**A screen of crystals of space group Cm for a chosen density**

Among 10 crystals of space group Cm, the workflow searches for one with a density of 7.21 g/cm³ within 0.30 g/cm³. The density is obtained from r2SCAN calculations in VASP, one candidate at a time.

For all candidates, the mean atomic mass is available before the search begins. The values are as follows.

```
candidate  mean atomic mass (u)
AlN                          20
Ga4P3N                       48
GaAl3N4                      26
HfO2                         70
RbMgSbO3                     47
ScAl7N8                      22
InB3As4                      56
AuPd2                       137
SiC                          20
Ga4Sb3N                      82
```

Among crystals of space group Cm, a higher mean atomic mass has mostly gone with a higher density in earlier results. This trend guides the choice of candidates. The first candidate is ScAl7N8, with a calculated density of 3.30 g/cm³. The last result falls short of the target, so InB3As4 is calculated next, with a higher mean atomic mass of 56 u. It gives 5.48 g/cm³. By a straight line through the two latest results, the target lies near a mean atomic mass of 83 u. So next is Ga4Sb3N, at 82 u: 5.75 g/cm³. The result is below the target. The search therefore moves to a crystal with a higher mean atomic mass, AuPd2 (137 u), which gives 14.43 g/cm³. The search ends here without a match. Judging by the results so far and the rule that guided the search, the wanted crystal should have a mean atomic mass between 82 u and 137 u, yet none of the untried candidates falls in that range. The closest result came from Ga4Sb3N, at 5.75 g/cm³.